Aim: find the biaxial strain in the (11-20) plane at which LiTaO3 (R3c) has a band gap of 3.461 eV, within 0.020 eV, using vdW-DF-cx in SIESTA. Relaxation of the structures was done earlier with PBEsol, not with the method used here. The only available settings are -2.4, -1.2, 0, +1.2 and +2.4 %.

The first run, at -2.4 %, gives 3.769 eV. Because the first run already sits at the end of the available range and its result is too high, the search continues on the one remaining side with 0 %, which yields 3.660 eV. Still short of the target, the search goes further to +1.2 %: 3.550 eV. A straight line through the two latest runs hits the target at about +2.2 %. At +2.4 %, the nearest available setting, the result is 3.468 eV. The result is within tolerance, which ends the search after four runs.